# Screening crystals that contain sulfur by band gap

Among 13 crystals that contain sulfur, one with a band gap of 0.645 eV is sought, within 0.070 eV. The band gap comes from LDA runs in CP2K, one candidate after the other. Candidates with their known mean atomic mass:

```
candidate,structure,mean atomic mass (u)
Zn3Cd2S5,R3m,58.13
ZrSO,P4/nmm,46.43
PbSO,P4/nmm,85.09
K2S,antifluorite,36.75
Cd4Pb4SeS7,Cm,98.86
TiSnS4,Imma,49.14
Na3ScIn2S6,C2/m,44.66
Zn2CdS3,Cmc2_1,56.56
Cd2TeS,R-3m,96.12
Ga2Ag2SeS3,C2,66.29
GaCuTeS,Cc,73.23
Sb4Se3S3,Pm,82.01
Hg5Se2S3,I-4m2,125.71
```

Among crystals that contain sulfur, a higher mean atomic mass has mostly gone with a smaller band gap in earlier results. The choice follows this trend.

The search starts with GaCuTeS, which gives 0.534 eV. Since the value is too low, Ga2Ag2SeS3 is tried next for its lower mean atomic mass of 66.29 u. It gives 0.640 eV. That matches 0.645 eV within the tolerance. The search stops after two runs.